This search aims to find the biaxial strain in the (001) plane at which Al3InBi3As (Cm) attains an in-plane stress of -1.362 GPa, to within 0.100 GPa, using MACE-MPA-0 calculations in MACE. Because the runs could be performed only at -2.4, -1.2, +1.2 and +2.4 %, the search for the wanted value is restricted to these settings.

Starting at +2.4 %, the calculation returns 1.256 GPa. The value so far was too high. Because more stretching needs more tensile stress, the next run used +1.2 %, which gave 0.641 GPa.

Following a linear estimate of about -2.7 % from the last two runs, we take the closest available setting, -2.4 %, which gives -1.341 GPa. This lies within the tolerance, so the search ends here.

Taken together, the runs form the sequence shown in the table below, from first to last.

\begin{tabular}{lr}
\hline
strain (\%) & in-plane stress (GPa) \\
\hline
2.4 & 1.256 \\
1.2 & 0.641 \\
-2.4 & -1.341 \\
\hline
\end{tabular}